# Screening crystals of space group P-6m2 that contain sulfur by their density of states near the Fermi level

We search among 8 crystals of space group P-6m2 that contain sulfur for one whose density of states near the Fermi level equals 0.37 states/eV per atom to within 0.02 states/eV per atom. Each candidate is calculated in turn, using rSCAN in GPAW. It should be kept in mind that the geometries come from a prior relaxation with PBE+D3(BJ). The following table gives the known mean atomic mass of each candidate.

| candidate | mean atomic mass (u) |
|---|---|
| TaWS4 | 82 |
| TaMoS4 | 68 |
| NbReSe2S2 | 84 |
| ReSeS | 99 |
| ReTeS | 115 |
| PtTeS | 118 |
| NbWSe2S2 | 83 |
| ReMoS4 | 68 |

Earlier results for crystals of space group P-6m2 that contain sulfur show that those with a higher mean atomic mass mostly have a higher density of states near the Fermi level as well. This trend guides the choice of which candidate to try next.

1. The search begins with ReSeS, which yields 0.81 states/eV per atom.
2. Since the value lies above the target, we turn to a crystal with a lower mean atomic mass, namely TaMoS4 with 68 u, and obtain 0.38 states/eV per atom.

This crystal is therefore the one the search was looking for.